At which share of Ga replaced by Al does the lattice parameter c of Ga6In2As5N3 (Pm) come to 12.975 Å, to within 0.009 Å? We answer this question with PET-MAD-S 1.6 calculations in UPET 0.3.1. Only the settings 0, 33.3, 66.7, 83.3 and 100 % may be used for runs. Intermediate values are not accessible.

The first run, at 83.3 %, gives 12.867 Å. Because the value is too low and its dependence on the setting is not yet known, a second run follows at 66.7 %. It gives 12.922 Å. The change was in the right sense but too small. The next run is therefore made further on, at 0 %, and gives 13.004 Å. Drawing a straight line through the two most recent points, we expect the target at roughly 24 %. The closest setting we can use is 33.3 %. It gives 12.958 Å. The search ends without a suitable setting. The results for 0 % and 33.3 %, which are adjacent settings, lie on either side of 12.975 Å, yet neither is within the tolerance. Of the two, 33.3 % comes closest, giving 12.958 Å. Interpolating linearly between them, one would reach the target at about 21 %.